I was looking for one among 8 crystals of space group Pm-3m that contain nitrogen with an elastic constant C44 of 78.8 GPa, to within 2.0 GPa. Each candidate was calculated in turn in UPET 0.3.1 using PET-OMat-S. I started from the formation energy values that earlier calculations had produced for the candidates:

```
candidate  formation energy (eV/atom)
GaCo3N                        -0.1664
Ti3TlN                        -0.7889
YTi3N4                        -1.5699
Hf3InN4                       -1.1703
Sc3InN                        -1.1517
MgIr3N                         0.2499
NbSi3N4                        0.1727
Ti3CdN                        -0.8393
```

Among crystals of space group Pm-3m that contain nitrogen, earlier results showed formation energy and elastic constant C44 mostly moving in opposite directions: a higher formation energy usually meant a lower elastic constant C44. This guided the choice.

My first pick was Ti3TlN, with a result of 36.4 GPa. Since the value was too low, I went for YTi3N4, with a lower formation energy of -1.5699 eV/atom. It came out at 128.2 GPa. From a linear estimate based on the last two results, the target corresponded to a formation energy of roughly -1.1496 eV/atom. The closest remaining candidate was Sc3InN, at -1.1517 eV/atom, which gave 86.5 GPa. The result was above the target, so the next candidate needed a higher formation energy. I chose Ti3CdN (-0.8393 eV/atom), which gave 66.2 GPa. No untried candidate had a formation energy between -1.1517 eV/atom and -0.8393 eV/atom, which is where the results and the search rule placed the crystal we were after. I closed the search at that point. The closest value came from Sc3InN, at 86.5 GPa.